**Biaxial strain in the (010) plane needed for a given strain normal to the plane in ZrS2 (P2_1/c)**

For ZrS2 (P2_1/c), the aim is to locate the biaxial strain in the (010) plane at which the strain normal to the plane equals −0.6 % within 0.1 %. The runs below were done with PBEsol in GPAW 26.7.0. Calculations for this entry are available only at -1.6, -0.8, +0.8 and +1.6 %.

A first calculation at −1.6 % returns 1.2 %. Given that a crystal that is stretched in a plane usually gets thinner across it, a result that is too high calls for a move toward +0.8 %. The run there gives −0.6 %. The value is close enough to the target of −0.6 %, which ends the search after two runs.